**Finding the biaxial strain in the (010) plane that gives Ni2Pd (Immm) a chosen density**

For Ni2Pd (Immm), we search for the biaxial strain in the (010) plane that brings the density to 9.92 g/cm³, accepting any result within 0.01 g/cm³. All runs use MEAM in LAMMPS 22 Jul 2025. Runs are available at -2, -1, 0, +1 and +2 % and at no other settings.

We begin at 0 % and obtain 9.97 g/cm³.

The value obtained so far is too high. Since stretching a crystal usually lowers its density, the next run uses +1 %, which gives 9.91 g/cm³.

That is within the tolerance, and the search stops here, after two runs in total.